Picking one of the crystals that contain molybdenum by its shear modulus

This section searches 16 crystals that contain molybdenum for one with a shear modulus of 56 GPa. A deviation of 6 GPa is allowed. Each candidate is calculated separately with PBEsol in the unnamed plane-wave code. Earlier calculations provide the formation energy of all candidates. These values are listed below.

| candidate | structure | formation energy (eV/atom) |
|---|---|---|
| TaWMo2N4 | Amm2 | -0.6715 |
| TaWMo2 | F-43m | -0.0961 |
| NbCo6Mo | P-6m2 | -0.1668 |
| AlMoC2 | P-6m2 | 0.2005 |
| ZrMoN2 | P4/mmm | -1.0706 |
| NbRu4Mo | C2/m | 0.1583 |
| RuW2MoC4 | Pmm2 | -0.0482 |
| TiNbMo2 | P2/m | -0.0781 |
| Al2PtMo | P4/mmm | -0.5697 |
| Ta4WMo5 | P4/mmm | -0.1735 |
| NbCu6Mo | P4/mmm | 0.2023 |
| NbMo | Cmme | -0.0653 |
| Nb2MoCN2 | I4/mmm | -0.7446 |
| TaWMo2N4 | Pmm2 | -0.6654 |
| TaWMo4 | Cmmm | -0.0973 |
| Zr2Mo3N5 | P-6m2 | -0.9060 |

We use a trend to guide the search. For crystals that contain molybdenum, earlier results link a higher formation energy to a lower shear modulus in most cases.

For the first run, I chose Zr2Mo3N5. Its calculated shear modulus is 166 GPa.

This result is too high. So the next candidate should have a higher formation energy. I chose TaWMo4, with a formation energy of -0.0973 eV/atom. It gives 125 GPa.

The value lies above the target. A crystal with a higher formation energy is therefore next. This is NbCu6Mo, at 0.2023 eV/atom. The result is 58 GPa.

The result lies within the tolerance. This crystal is the answer, found after three runs.